Using PBE in GPAW, the density of states near the Fermi level was calculated for one candidate at a time, to find which of 13 crystals that contain yttrium reaches 0.19 states/eV per atom, within 0.04 states/eV per atom. The geometries used here come from an earlier relaxation with PBEsol, not with the method that produced the tabulated values. The table below gives the mean atomic mass of each candidate, which is known beforehand.

```json
[
  {"candidate": "YRh2", "structure": "cubic Laves", "mean atomic mass (u)": 98.2},
  {"candidate": "YCo5", "structure": "P6/mmm", "mean atomic mass (u)": 63.9},
  {"candidate": "Y2AlSi2Sn", "structure": "C2/m", "mean atomic mass (u)": 63.3},
  {"candidate": "YB2C2", "structure": "P4/mbm", "mean atomic mass (u)": 26.9},
  {"candidate": "Y2Mn2AlSb", "structure": "Amm2", "mean atomic mass (u)": 72.7},
  {"candidate": "YFe5", "structure": "P6/mmm", "mean atomic mass (u)": 61.4},
  {"candidate": "LaYB4C4", "structure": "P4/m", "mean atomic mass (u)": 31.9},
  {"candidate": "YScMn2O6", "structure": "P-3m1", "mean atomic mass (u)": 34.0},
  {"candidate": "YNbB4", "structure": "Pmmm", "mean atomic mass (u)": 37.5},
  {"candidate": "YCo2Si2", "structure": "I4/mmm", "mean atomic mass (u)": 52.6},
  {"candidate": "YPt2Si2", "structure": "P4/nmm", "mean atomic mass (u)": 107.0},
  {"candidate": "Y6ZnInC2", "structure": "P4/mmm", "mean atomic mass (u)": 73.8},
  {"candidate": "YRu3Si2", "structure": "P6/mmm", "mean atomic mass (u)": 74.7}
]
```

Within crystals that contain yttrium, the mean atomic mass and the density of states near the Fermi level have mostly risen together in earlier results: a higher mean atomic mass, a higher density of states near the Fermi level. That helps decide where to look. First in line is YRh2. Its density of states near the Fermi level is 0.56 states/eV per atom. Above the target, so the search turns to a lower mean atomic mass. For YRu3Si2, with a mean atomic mass of 74.7 u, the result is 0.92 states/eV per atom. With YRu3Si2 the value went the wrong way, contrary to the rule of thumb. Clearly the mean atomic mass does not decide everything, and the search goes on. Since the value is too high, the next candidate should have a lower mean atomic mass. That is LaYB4C4, at 31.9 u, and it yields 0.19 states/eV per atom. This crystal is the one we were looking for, so the search stops here.